The question: at which strain along [001] under uniaxial stress does the density of W2Si3Ge (I4_1md) reach 10.431 g/cm³, within 0.010 g/cm³? We answer it with r2SCAN calculations in VASP 6.6.1. The setting is limited to a fixed set. It can take -1, 0, +1 and +2 %, and nothing in between.

We start at 0 %. The result is 10.493 g/cm³. The value so far is too high. Since stretching a crystal usually lowers its density, the next setting is +1 %. It gives 10.425 g/cm³. The result lies within the tolerance, so the search is over.